For a set of 11 crystals of three elements, the task is to find one with a minimum direct gap of 5.77 eV, within 0.20 eV. Candidates are calculated one by one with GLLB-SC in GPAW. The crystal structures had been relaxed with PBEsol before these calculations.

Below, the table lists the mean atomic mass of each candidate, which is already known.

| candidate | mean atomic mass (u) |
|---|---|
| HfSiO4 (I4_1md) | 45.1 |
| AlB2N3 (I-4m2) | 15.1 |
| InAlSb2 (Cm) | 96.3 |
| LiCuBr2 (Pmn2_1) | 57.6 |
| HfTi3O8 (P-4m2) | 37.5 |
| Cd7HgSe8 (Cm) | 101.2 |
| GaIn2N3 (P-3m1) | 56.9 |
| Mg2SeS (R3m) | 39.9 |
| Sr2PCl (R-3m) | 60.4 |
| Mg3SbP (P3m1) | 45.1 |
| MgGeN2 (I-42d) | 31.2 |

The next candidate was chosen using a trend from earlier results for crystals of three elements: a higher mean atomic mass mostly goes with a smaller minimum direct gap. For the first candidate, LiCuBr2, the result is 3.73 eV. Too low, so a crystal with a lower mean atomic mass is tried: HfTi3O8, at 37.5 u, which gives 4.34 eV. This is too low, so a crystal with a lower mean atomic mass is next: AlB2N3, whose mean atomic mass is 15.1 u. It gives 5.79 eV. This is within the tolerance, and the search ended after three runs with this crystal.